Goal: a band gap of 1.544 eV, within 0.100 eV, among 12 crystals that contain boron. Candidates are calculated singly with LAK in VASP. The structures used here come from an earlier relaxation with r2SCAN.

Known values of the mean atomic mass for the candidates are listed here.

```
candidate   structure  mean atomic mass (u)
Al2B3P2N3          Cm                    19
AlBAs2     I2_12_12_1                    47
InBAsN            R3m                    54
Al3B2AsP4         R3m                    30
BBr3           P6_3/m                    63
FeCoNi2B2        Fmm2                    42
Mn4AlInB4        Cmmm                    40
NaZnBO3          C2/c                    25
Al2InBN4           Cm                    29
B5SbAsP3          R3m                    34
Sr2HgB2O6        R-3m                    45
AgB          P6_3/mmc                    59
```

For crystals that contain boron, earlier results link mean atomic mass and band gap: where the mean atomic mass is higher, the band gap is mostly smaller. This trend guides the choice.

First comes BBr3, whose band gap is 0.349 eV.

Below the target: the next choice is AlBAs2, with a lower mean atomic mass of 47 u, giving 1.559 eV.

This crystal is the one sought, and the search ends.